Which of 12 crystals that contain tungsten has a maximum zone-centre phonon frequency without LO shift of 256.40 cm⁻¹, within 30.00 cm⁻¹? We calculate the maximum zone-centre phonon frequency without LO shift one candidate at a time with PET-OMat-S in UPET. From earlier calculations we already know the mean nearest-neighbour distance of each candidate:

| candidate | structure | mean nearest-neighbour distance (Å) |
|---|---|---|
| V2Ir9W | R3m | 2.6799 |
| HfTi2WO8 | Cmm2 | 1.9868 |
| W2SiGeO8 | Cmm2 | 1.8877 |
| V2Ni9W | R3m | 2.5009 |
| ZrWN2 | P6_3/mmc | 2.2366 |
| NbWSi | P-62m | 2.5804 |
| WSeO2 | P4/mmm | 2.0732 |
| WSi2O6 | C222 | 1.6635 |
| TaRuW | P3m1 | 2.7416 |
| MnWSi2 | Amm2 | 2.3971 |
| WSeO6 | P6/mmm | 1.8729 |
| Zr2PtWSi4 | Pm | 2.5328 |

Among crystals that contain tungsten, a larger mean nearest-neighbour distance has mostly gone with a lower maximum zone-centre phonon frequency without LO shift in earlier results, which helps us decide what to try.

Our first calculation is for W2SiGeO8, and it gives a maximum zone-centre phonon frequency without LO shift of 826.99 cm⁻¹.

That is too high, so the next candidate should have a larger mean nearest-neighbour distance: NbWSi, with 2.5804 Å. It gives 462.86 cm⁻¹.

Too high. We move to TaRuW, whose mean nearest-neighbour distance is larger at 2.7416 Å, and get 186.98 cm⁻¹.

From a straight line through the last two points, the target should sit at a mean nearest-neighbour distance of about 2.7010 Å. V2Ir9W, at 2.6799 Å, is the closest one left and gives 252.32 cm⁻¹.

That meets the target of 256.40 cm⁻¹, and this crystal is the one we were after.